Which of 9 crystals that contain iron has a formation energy of 0.0428 eV/atom, within 0.0060 eV/atom? I calculate the formation energy with PW91 in GPAW, one candidate at a time.

The table gives the volume per atom of each candidate, taken from earlier calculations.

```
candidate,volume per atom (Å³)
FeCo3 (Cu3Au type),11.19
FeNi (WC type),11.33
FeNiAuPt (Pmmm),14.42
Lu2Ga8Fe (P4/mmm),17.64
MnFeNi2 (P-6m2),11.02
FeNi3 (Cu3Au type),11.12
FePd3 (Cu3Au type),14.73
FeNiPdPt (Pmmm),13.70
FeCo (CsCl type),11.56
```

Earlier results for crystals that contain iron show that those with a larger volume per atom mostly have a smaller value of formation energy. I use this to choose the next candidate. For FeNiPdPt, the first candidate, the formation energy comes out as −0.1372 eV/atom. Too low, so I move to a smaller volume per atom and pick MnFeNi2 (11.02 Å³). The result is 0.0468 eV/atom. The result lies within the tolerance, so this crystal is the one sought.